The question is which of 9 crystals of three elements has a maximum zone-centre phonon frequency without LO shift of 578 cm⁻¹, within 10 cm⁻¹. We calculate the maximum zone-centre phonon frequency without LO shift with PBEsol in the unnamed plane-wave code, one candidate at a time.

Previous calculations supply the bulk modulus of each candidate. They are summarised in the following table.

```
candidate           bulk modulus (GPa)
YAg2P2 (I4/mmm)                 105.53
Hg6Se5S (R3)                     51.73
Y3Sc4N7 (R-3m)                  190.71
NbWO4 (Cmmm)                    279.04
Ti3InN2 (P6_3/mmc)              180.29
NaHgP (P6_3mc)                   33.21
TiIrSi2 (Pmmm)                  203.58
ScPdSi (P-62m)                  145.16
NiPdSi2 (Pmn2_1)                176.02
```

We let earlier results guide the search. For crystals of three elements, those with a higher bulk modulus have mostly shown a higher maximum zone-centre phonon frequency without LO shift.

1. The search begins with YAg2P2, with a maximum zone-centre phonon frequency without LO shift of 322 cm⁻¹.
2. This falls short of the target. A candidate with a higher bulk modulus is needed, and Y3Sc4N7, with a bulk modulus of 190.71 GPa, gives 603 cm⁻¹.
3. Drawing a straight line through the last two results, we expect the target at a bulk modulus of roughly 183.13 GPa. Ti3InN2, with 180.29 GPa, is the nearest remaining candidate and gives 577 cm⁻¹.

The result lies close enough to 578 cm⁻¹, which makes this crystal the one we wanted. The search ended after three runs.